Target: a Fermi velocity of 3.837 ×10⁵ m/s for ZrTa2 (I4/mmm), within 0.010 ×10⁵ m/s. I vary the strain along [001] under uniaxial stress and calculate with LDA, using GPAW 26.7.0. Only -3, -1.5, 0, +1.5 and +3 % can be computed, so I stay with those.

The first run, at −1.5 %, gives 3.581 ×10⁵ m/s. Below the target. To find the direction, I add a run at −3 %. It gives 3.549 ×10⁵ m/s. The last step moved away from the target. So I try 0 %, on the other side. Result: 3.639 ×10⁵ m/s. Closer, not there yet. I continue to +1.5 % and get 3.745 ×10⁵ m/s. From a straight line through the last two runs: about +2.8 %. Next run at +3 %, the closest I can use. Result: 3.836 ×10⁵ m/s. This result is within the tolerance, so no further runs are needed.